## Selecting from crystals of 5 elements by minimum direct gap

Target: a minimum direct gap of 0.5 eV ± 0.1 eV, sought among 10 crystals of 5 elements. Each candidate is a separate r2SCAN calculation in VASP 6.6.1. Values of mean nearest-neighbour distance from earlier calculations are listed for every candidate below.

```
candidate     structure  mean nearest-neighbour distance (Å)
NaSrCO3F          P-6m2                                 1.81
RbZn2BBr2O3         R32                                 1.96
MgAg2HgAs2S6         P1                                 2.35
CaH2CClO3          C2/m                                 1.41
Mg2ZnHgTe3S        Pmm2                                 2.60
BaSrZrTiO6         Pmmm                                 2.17
KLaZrTiO6           I-4                                 2.11
AlGaIn2AsP3        Amm2                                 2.44
NaLaHfSnO6        F-43m                                 2.19
CsRbSnI5Br         Imm2                                 3.10
```

The choice was guided by earlier results for crystals of 5 elements: where the mean nearest-neighbour distance is larger, the minimum direct gap is mostly smaller.

The search begins with NaLaHfSnO6, whose minimum direct gap comes out at 3.6 eV. Too high. Moving to a larger mean nearest-neighbour distance, the search takes CsRbSnI5Br, at 3.10 Å, which returns 0.5 eV. This crystal meets the target within the tolerance, and the search finished after two runs.